Search among crystals of space group P6_3mc for a target bulk modulus

Sought: a crystal among 14 crystals of space group P6_3mc whose bulk modulus is 78.02 GPa, within 5.00 GPa. The bulk modulus is obtained with PET-OMat-S in UPET, for one candidate at a time.

The volume per atom of each candidate, known from earlier calculations, is listed in the following table.

```
candidate  volume per atom (Å³)
SiPb3                    36.714
ZnHgSe2                  27.085
GeSn2C                   22.813
NbSiC2                   12.504
VGaC2                    12.100
Zn2CdTe3                 31.756
AlGa2Bi3                 33.839
NbGaC2                   13.651
TaGaC2                   13.578
LiCdSb                   25.208
ZnBeS2                   17.304
Ge3C                     17.602
HfCrAlC                  13.886
LiMgSb                   24.633
```

In the earlier results for crystals of space group P6_3mc, the bulk modulus was mostly lower for crystals whose volume per atom is larger. This trend guided the order in which candidates were examined.

The first candidate is SiPb3, and its bulk modulus comes out as 28.38 GPa. The last value lies below the target. Moving to a smaller volume per atom, ZnHgSe2 (27.085 Å³) is calculated, and 47.07 GPa is obtained. Since the value is too low, a candidate with a smaller volume per atom is chosen. GeSn2C (22.813 Å³) gives 62.44 GPa. A straight line through the last two results puts the target at a volume per atom of about 18.483 Å³. Of the remaining candidates, Ge3C comes closest with 17.602 Å³, and it gives 81.26 GPa. The target 78.02 GPa is thereby met, so this crystal was taken as the one looked for.